**Selection of crystals of two elements by maximum zone-centre phonon frequency without LO shift**

The aim was to find which of 13 crystals of two elements had a maximum zone-centre phonon frequency without LO shift of 507.11 cm⁻¹, within 10.00 cm⁻¹. The maximum zone-centre phonon frequency without LO shift was calculated for one candidate at a time with PBEsol in VASP.

The mean nearest-neighbour distance of each candidate was known from earlier calculations and is listed below.

```
candidate             mean nearest-neighbour distance (Å)
Mg2Cu (antifluorite)                                2.692
BaZn (CsCl type)                                    3.454
Si7Ge (R3m)                                         2.357
MnPt (CsCl type)                                    2.665
TiZn (CsCl type)                                    2.685
MoP (Pnma)                                          2.448
TiC (zinc blende)                                   2.029
KSe (P-62m)                                         2.859
TiCu (CsCl type)                                    2.634
In2Si (antifluorite)                                2.882
ZnAl (Fd-3m)                                        2.745
YSi2 (P6/mmm)                                       2.584
BeTe (zinc blende)                                  2.430
```

Earlier results for crystals of two elements showed that those with a larger mean nearest-neighbour distance mostly had a lower maximum zone-centre phonon frequency without LO shift. This guided the choice of candidates. The search began with Mg2Cu, whose maximum zone-centre phonon frequency without LO shift came out as 246.26 cm⁻¹. Since the value was too low, TiC was calculated next, as its mean nearest-neighbour distance of 2.029 Å was smaller. The result was 562.77 cm⁻¹. This was too high, so a crystal with a larger mean nearest-neighbour distance came next: Si7Ge, with a mean nearest-neighbour distance of 2.357 Å. It gave 500.31 cm⁻¹. This crystal satisfied the target within the tolerance, and no further candidates were checked.